Which of 12 crystals that contain gallium has a band gap of 1.917 eV, within 0.200 eV? To find out, the band gap is calculated with HSEsol in VASP for one candidate at a time. The geometries entering these calculations come from an earlier relaxation with PBEsol. The mean atomic mass of each candidate is already known and is listed in the table below.

```
candidate   structure  mean atomic mass (u)
Sc2AlGa3N6       P31m                    34
InGaZnO4          R3m                    45
GaP         rock salt                    50
AlGaB2N4         P3m1                    22
YGaCu2O4        P-3m1                    44
ScAl2GaN4       P-42m                    28
GaIn3P4         P-43m                    67
AlGaSbN          Pmm2                    58
Sc2GaBiO6          Cm                    46
MgScGaC2        P-4m2                    33
ScGaO3            R-3                    33
GaCuSe2         P-4m2                    73
```

Earlier results for crystals that contain gallium show that those with a higher mean atomic mass mostly have a smaller band gap. We use this to guide the choice among the candidates.

The search opens with Sc2AlGa3N6, which gives 3.765 eV.

Too high. Following the rule of thumb, we move to a higher mean atomic mass and calculate GaP (50 u), which gives 0.000 eV.

A linear estimate based on the last two points places the target at a mean atomic mass of roughly 42 u. We therefore calculate YGaCu2O4, whose mean atomic mass of 44 u is closest, and obtain 1.958 eV.

This crystal therefore meets the target of 1.917 eV within the tolerance, and the search ends after three runs.